A worked example: pressure and the lattice parameter a of InNi2Au2Pd2Ge (P3m1)

For InNi2Au2Pd2Ge (P3m1), we look for the pressure that gives a lattice parameter a of 2.86 Å (within 0.01 Å). Calculations with PBEsol in VASP will tell us. We can only run the calculation at a fixed set of settings. These are 0, 1.5, 3 and 6 GPa.

The first run is at 1.5 GPa. It gives 2.89 Å. So far the value is too high. Since pressure usually shortens the lattice parameters, the search moves to 6 GPa. That run gives 2.86 Å. This is close enough to the target of 2.86 Å. We stop here.